At which strain along [001] under uniaxial stress does the volume per atom of TiTa2W2 (Cm) come to 16.937 Å³, to within 0.007 Å³? This is answered here by PET-OMat-S calculations using UPET. The available settings are restricted to -3.6, -2.4, -1.2 and 0 %.

Starting at 0 %, the calculation yields 17.030 Å³. So far the value is too high. It is known that stretching a crystal usually gives it more volume, and the search is therefore moved to −2.4 %, where 16.937 Å³ results. The result agrees with the target, 16.937 Å³, to within the tolerance. The search is therefore stopped.